The question was at which biaxial strain in the (010) plane the volume per atom of HfSnO4 (Cmmm) reached 12.16 Å³, within 0.03 Å³. We answered it with PBEsol calculations in VASP. The available settings were -0.8, 0, +0.8 and +1.6 %. No others could be used.

A first run at 0 % came out at 12.31 Å³.

So far the result was too high. It is known that stretching a crystal usually gives it more volume. That pointed to -0.8 % as the next setting. The run gave 12.14 Å³. That fell within the tolerance. No further run was needed.